# Finding the strain along [110] under uniaxial stress that gives Pt (fcc) the wanted density

The question for Pt (fcc) is at which strain along [110] under uniaxial stress its density reaches 20.51 g/cm³, within 0.01 g/cm³. I am answering it with MACE-MPA-0 calculations in MACE. I have set up calculations at 0, +1.5, +3 and +4.5 % only. Settings between these values are not possible.

At 0 % I get 20.61 g/cm³. The value so far was too high. Since stretching a crystal usually lowers its density, I moved to +1.5 %, on the side this points to, and obtained 20.55 g/cm³. Drawing a straight line through the last two results, I estimate the target at roughly +2.5 %. I ran the closest available setting, +3 %, and got 20.51 g/cm³. With that, the target of 20.51 g/cm³ is met within the tolerance, after three runs in total.